Goal: find the biaxial strain in the (001) plane at which the mean nearest-neighbour distance of Rh (fcc) is 2.644 Å, give or take 0.002 Å. The calculations are done with r2SCAN in the unnamed code. The available settings are -1.6, -0.8, 0, +0.8 and +1.6 %, and no others can be run.

The first run, at -0.8 %, gives 2.665 Å. The value so far is too high. Since stretching a crystal usually moves its atoms apart, the next setting to try is -1.6 %, and it gives 2.644 Å. This is close enough to the target of 2.644 Å, which ends the search after two runs.